Selecting one of the crystals that contain gallium by its band gap

The aim of this search is a band gap of 3.310 eV within 0.100 eV among 13 crystals that contain gallium. The band gap of each candidate was calculated individually with PBEsol in SIESTA 5.4.2. For reference, the candidates and their formation energy, known from earlier calculations, are:

```
candidate    structure  formation energy (eV/atom)
ScGaCu2S4        I-42m                       −0.96
MgGa6Co6        P6/mmm                       −0.22
Ga5InAs6          P3m1                       −0.28
GaInCu2Se4         I-4                       −0.37
Al2Ga4SbAs5         Pm                       −0.30
AlGaO3              R3                       −2.51
Ga2In2AsP3         R3m                       −0.24
ScGaO3            C2/m                       −2.84
LiGa2AgSe4         I-4                       −0.65
GaBiAsP           Pmm2                        0.11
Li4GaIn2Sb        R-3m                       −0.34
GaNi2As         Pmn2_1                       −0.32
AlGa3O6             R3                       −2.25
```

In earlier results for crystals that contain gallium, the ones whose formation energy is higher mostly have a band gap that is smaller. This trend, which I apply only within crystals that contain gallium, guided the choice.

Starting with MgGa6Co6, I obtain 0.000 eV.

The value is below the target. Moving to a lower formation energy, I calculated AlGaO3, whose formation energy is −2.51 eV/atom, and found 3.906 eV.

Linearly, the last two results suggest a formation energy of roughly −2.16 eV/atom. The nearest remaining candidate, AlGa3O6 (−2.25 eV/atom), gives 3.244 eV.

With this result, the crystal meets the target value 3.310 eV, and no further candidates were needed.